# Density of states near the Fermi level of Ru (hcp) as a function of thickness of a film with (10-10) faces

This search looks for the thickness of a film with (10-10) faces at which the density of states near the Fermi level of Ru (hcp) comes to 1.00 states/eV per atom, to within 0.01 states/eV per atom. r2SCAN calculations, run in VASP. Before this step, each structure was relaxed with PBEsol. The grid of settings is fixed at 4.7, 9.3, 14 and 18.6 Å, so every run has to use one of these.

First run at 14 Å gives 1.18 states/eV per atom. Above target. One run does not show which way to go, so 18.6 Å is tried next: 1.00 states/eV per atom. This result is close enough to 1.00 states/eV per atom, and the search ends.